### Which of the point defects in crystals that contain potassium has the wanted substitution energy

Which of 11 point defects in crystals that contain potassium has a substitution energy of 4.05 eV, within 0.20 eV? The substitution energy is calculated for one candidate at a time, with PBEsol in GPAW.

For each candidate, the change in volume per atom is already known from earlier calculations. The values are:

\begin{tabular}{lrrr}
\hline
candidate & crystal structure & defect & change in volume (\%) \\
\hline
KCl & rock salt & Te-doped, cell of 32 atoms & 3.099 \\
KBi2 & cubic Laves & Cs-doped, cell of 24 atoms & 0.857 \\
K3BaSe2Cl & P4/mmm & Te-doped, cell of 28 atoms & 2.162 \\
K2CdSe2O6 & R-3m & Bi-doped, cell of 44 atoms & 2.375 \\
RbKTiCl6 & F-43m & V-doped, cell of 36 atoms & -0.543 \\
KIF4 & I4/mcm & Se-doped, cell of 24 atoms & -2.098 \\
K3LiGe4 & Pnma & Sr-doped, cell of 32 atoms & -1.116 \\
KTiPBr2 & P-6m2 & Sn-doped, cell of 35 atoms & 2.507 \\
K2NiO2 & I4/mmm & P-doped, −1\% biaxial strain in the (001) plane, cell of 25 atoms & 2.978 \\
KHS & Pmc2\_1 & Se-doped, cell of 24 atoms & 1.369 \\
KAlTe2 & I4/mcm & Si-doped, −2\% biaxial strain in the (001) plane, cell of 32 atoms & 0.033 \\
\hline
\end{tabular}

Known trend for point defects in crystals that contain potassium: change in volume per atom and substitution energy mostly rise together. The choice of candidates follows this.

The search starts with Sn-doped KTiPBr2, which gives 0.63 eV. Too low. So the next pick has a larger change in volume per atom. Te-doped KCl, with 3.099 %, gives 4.05 eV. This is the crystal the search was for. The search ends.